The question is which strain along [010] under uniaxial stress gives Si2GeSnO8 (P2/m) a band gap of 1.91 eV, to within 0.01 eV, and it is answered by PBEsol calculations in GPAW. All structures had been relaxed with PBE before the properties were calculated with a different method. Here the available settings are 0, +1, +2 and +3 %, and results exist for no others.

The first run, at +3 %, gives 1.89 eV.

We started at one end of the available settings, and the value there is too low. Only the settings on the opposite side can help, so the next run uses +2 % and yields 1.95 eV.

The target of 1.91 eV lies between the results for +2 % and +3 %, which are neighbouring settings, yet neither result is within the tolerance. The closer of the two is +3 %, with 1.89 eV, and a straight line between the two results reaches the target at about +2.7 %.